Finding the biaxial strain in the (001) plane that gives ZrHfO4 (Pc) the wanted volume per atom

At which biaxial strain in the (001) plane does the volume per atom of ZrHfO4 (Pc) come to 10.99 Å³, within 0.01 Å³? We answer this with PBEsol calculations in VASP. Calculations are only available at the following settings: -1, -0.5, 0, +0.5 and +1 %.

Our first run is at +1 % and gives 11.20 Å³. So far the result is too high. We know that stretching a crystal usually gives it more volume, and that points the search toward 0 %. The run with 0 % gave 11.06 Å³.

A linear estimate based on the last two runs gives about -0.50 %. The closest available choice is -0.5 %, which yields 10.99 Å³. This is close enough to the target of 10.99 Å³, and the search ends after three runs.